Adjusting thickness of a film with (111) faces to reach a target ionisation energy in Cu2O (Pn-3m)

For Cu2O (Pn-3m), the thickness of a film with (111) faces is varied until the ionisation energy comes to 5.609 eV within 0.020 eV, with each run calculated by HSE03 in VASP. As input, the calculations used structures previously relaxed with PBE. Runs are possible only at the following settings: 5, 7.5, 10 and 12.5 Å.

Starting at 12.5 Å, the calculation gives 5.550 eV. Too low at the extreme setting means the remaining settings are all on one side. The next run uses 7.5 Å and returns 5.665 eV. Next, 10 Å is chosen because it lies between 7.5 Å and 12.5 Å, whose results enclose the target. It gives 5.620 eV. Being within the tolerance, this result concludes the search.